To find the share of Cd replaced by Zn that gives Cd4Te2SeS (Pmm2) a density of 5.21 g/cm³ (within 0.01 g/cm³), I ran a series of PBE calculations in CP2K 2026.2. The set of settings is fixed at 0, 25, 50, 75 and 100 %, and runs outside that set are not possible.

Starting at 75 %, the calculation gives 5.11 g/cm³.

This is too low. One run does not show which direction to move in, so the second run is at 50 %, giving 5.18 g/cm³.

The last step went the right way but not far enough, so the next run is at 25 %, further on. It gives 5.21 g/cm³.

That counts as a match for the target, and the search is finished after three runs.